Here we search for a density of 6.47 g/cm³, within 0.10 g/cm³, among 10 crystals that contain hafnium. Candidates are calculated one at a time with PBEsol in ABINIT 10.8.3. Before starting, here is the mean atomic mass of every candidate:

| candidate | structure | mean atomic mass (u) |
|---|---|---|
| HfTaNb2C4 | P4/mmm | 74.16 |
| ScHfSi | P6_3/mmc | 83.84 |
| Sr2HfPbO6 | P4/mmm | 65.69 |
| ZrHfGe2O8 | I-4m2 | 45.25 |
| HfTiPb2O6 | R3m | 73.68 |
| HfSnPb2O6 | R3m | 80.76 |
| Sr2HfTiO6 | P4mm | 49.76 |
| HfO2 | C2/m | 70.16 |
| ZrHf3O8 | P-42m | 62.89 |
| HfTiPb2O6 | Amm2 | 73.68 |

To choose the next candidate, we use a trend seen in earlier results for crystals that contain hafnium: those with a higher mean atomic mass mostly have a higher density.

The first candidate is HfTiPb2O6 (Amm2), and its density comes out as 9.25 g/cm³. We need a lower result, which points to a lower mean atomic mass. Sr2HfTiO6, with 49.76 u, gives 6.44 g/cm³. This lies within the tolerance of the target, so we have found our crystal.